# Finding the pressure that gives CsReO4 (I4_1/amd) a chosen density

For CsReO4 (I4_1/amd), we search for the pressure at which the density equals 6.206 g/cm³ within 0.060 g/cm³. All runs use PBEsol in VASP. The set of possible settings consists of 0, 2, 4, 6 and 8 GPa and nothing in between.

The search begins at 0 GPa, which gives 4.978 g/cm³. We know that pressure raises the density. With the current value too low, this points to 2 GPa, which yields 5.437 g/cm³. A linear estimate puts the target at about 5.4 GPa. The closest available setting is 6 GPa, which yields 5.995 g/cm³. The linear estimate from the last two runs points to about 7.5 GPa. We run at 8 GPa, the closest available setting, and obtain 6.201 g/cm³. The result meets the target 6.206 g/cm³ within the tolerance, and we stop here after four runs.